### Which of the films with (110) faces has the wanted electron affinity

I want to find which of 14 films with (110) faces has an electron affinity of 2.881 eV, within 0.080 eV. I calculate the electron affinity one candidate at a time with HSE06@PBE in GPAW 26.7.0. The geometries come from an earlier relaxation with PBEsol.

I list the band gap of each candidate here, as known from earlier calculations.

\begin{tabular}{lrrr}
\hline
candidate & crystal structure & film & band gap (eV) \\
\hline
BeSe(110) & zinc blende & 7.3 Å & 3.43 \\
InP(110) & zinc blende & 4.2 Å & 2.37 \\
LaSO(110) & Cmce & 10.7 Å & 2.82 \\
Mg2BeSi3N6(110) & – & 10 Å, Be at the surface & 4.19 \\
Cs2HfCl6(110) & Fm-3m & 10.9 Å & 5.68 \\
SiGe(110) & zinc blende & 5.9 Å, H-capped & 2.16 \\
LiAlF4(110) & P-43m & 11.7 Å & 8.85 \\
LiAgCl2(110) & – & 7 Å, Ag at the surface & 3.51 \\
AlN(110) & zinc blende & 6.2 Å & 3.73 \\
Al5As2P3(110) & – & 10 Å, As at the surface & 1.48 \\
NaBr(110) & rock salt & 8.4 Å & 4.83 \\
ZnCdTeS(110) & – & 9 Å, S at the surface & 1.80 \\
CdSe(110) & zinc blende & 6.5 Å & 2.27 \\
Li2GeO3(110) & Cmc2\_1 & 9.5 Å & 5.26 \\
\hline
\end{tabular}

For films with (110) faces, earlier results suggest that the electron affinity is mostly smaller when the band gap is larger. I pick the next candidate with this in mind.

My first calculation is for NaBr(110). The result is 2.072 eV.

Too low, so I move to a smaller band gap and pick LaSO(110) (2.82 eV). The result is 1.236 eV.

The result for LaSO(110) moved away from the target, against the rule of thumb, so the band gap is not all that counts. I continue the search. To bring the value up I go to a smaller band gap: Al5As2P3(110) at 1.48 eV gives 4.425 eV.

Going by a straight line through the last two results, the target lies near a band gap of 2.13 eV. The closest remaining candidate is SiGe(110), at 2.16 eV, which gives 2.885 eV.

That matches the target of 2.881 eV, so the search ends here after four runs.